Target: an electron affinity of 3.52 eV for ZnTe (zinc blende), to within 0.04 eV. Variable: thickness of a film with (110) faces. Calculations: PBEsol, GPAW 26.7.0. The crystal structures were relaxed beforehand with r2SCAN. Calculations are available only at 4.4, 8.7, 13.1 and 17.5 Å.

Run 1: 4.4 Å, result 2.91 eV. Run 1 was placed at a boundary setting and returned a value below the target. All remaining candidates lie on one side of it. The next run, at 8.7 Å, returned 3.36 eV. The value moved toward the target without reaching it, so the setting is taken further, to 13.1 Å. Result: 3.54 eV. The run at 13.1 Å gives 3.54 eV, which is within tolerance. The search is complete.